This search runs through 16 crystals that contain germanium one at a time, calculating the band gap with LDA in SIESTA 5.4.2, until one gives 4.056 eV within 0.090 eV. From earlier calculations, the mean nearest-neighbour distance is known for each candidate. The values are:

| candidate | structure | mean nearest-neighbour distance (Å) |
|---|---|---|
| Si3Ge | R3m | 2.3595 |
| Ge3N4 | P6_3/m | 1.8346 |
| CdGeO3 | R-3c | 1.9632 |
| HfGeO4 | I4_1/amd | 1.8084 |
| Cs2Ge2Br3Cl3 | Cm | 2.8043 |
| GeSnSe4 | P2/m | 2.6422 |
| GaGe2SbTe5 | P3m1 | 2.9028 |
| Si6Ge5C | P31m | 2.1760 |
| Ni3RuSi3Ge | Pm | 2.3067 |
| Si2GeSn | P3m1 | 2.4546 |
| GeSnSb2 | I-42d | 2.9370 |
| HfSi3Ge2C2 | Cm | 2.0598 |
| BaGeCO | P3m1 | 2.0798 |
| In4GeSb2Te | I-42m | 2.6853 |
| Ti2PdPtSiGe | P-4m2 | 2.5136 |
| Sc2Ge2O5 | P-3m1 | 2.1701 |

The search is guided by earlier results for crystals that contain germanium, in which a larger mean nearest-neighbour distance mostly came with a smaller band gap.

First, Ge3N4 is calculated. Result: 2.193 eV. The value is too low. The candidate HfGeO4 has a smaller mean nearest-neighbour distance, 1.8084 Å, and its result is 4.059 eV. This crystal is the one sought, and the search stops after two runs.